### Picking from crystals that contain nitrogen by density

Target density: 5.7 g/cm³, within 0.2 g/cm³. Candidates: 12 crystals that contain nitrogen. Calculated one by one, PBE, VASP 6.6.1. Mean atomic mass for all candidates, known beforehand:

| candidate | structure | mean atomic mass (u) |
|---|---|---|
| Mg2SiGeN4 | P2_1 | 25.7 |
| Sc3AlInN5 | Cmcm | 34.7 |
| InBAsN | R3m | 53.6 |
| YGaInN3 | I4mm | 52.6 |
| Ru2Pb2N3F3 | Fmm2 | 71.6 |
| TaN | I4_1md | 97.5 |
| Al2GaInN4 | P3m1 | 36.8 |
| Cr6IrRuN2 | P4/mmm | 63.3 |
| AlGa3In4PN7 | Pm | 51.5 |
| HgSnAsN | P3m1 | 102.1 |
| Zr3Nb3C2N4 | P4mm | 52.7 |
| Sc7AlN8 | P2/m | 28.4 |

Earlier results on crystals that contain nitrogen: mean atomic mass and density mostly rise together. A higher mean atomic mass usually means a higher density. This guides which candidate to try.

Started with YGaInN3. Got 6.8 g/cm³. Over target, so lower mean atomic mass next. Candidate Al2GaInN4, mean atomic mass 36.8 u. Result: 5.0 g/cm³. Too low a result points to a higher mean atomic mass, and AlGa3In4PN7, at 51.5 u, is calculated next, yielding 5.8 g/cm³. So this crystal meets the target of 5.7 g/cm³. Search finished after three runs.